Pressure as a handle on the minimum direct gap of Ta2O5 (I4/mmm)

At which pressure does the minimum direct gap of Ta2O5 (I4/mmm) reach 3.604 eV, to within 0.007 eV? We answer this with HSE06@PBE calculations in GPAW 26.7.0. The crystal structures were relaxed beforehand with PBEsol. We can run the calculations at 0, 2.5, 5 and 7.5 GPa, and at no other settings.

Starting at 0 GPa, we get 3.456 eV. An extreme setting was used first, and the result was too low. The remaining candidates all lie on one side of it. Next is 2.5 GPa, with a result of 3.503 eV. A straight line through the two latest results hits the target at about 7.9 GPa. The closest setting is 7.5 GPa, with a result of 3.605 eV. This meets the target of 3.604 eV within the tolerance, so no further runs are needed. In total the search took three runs.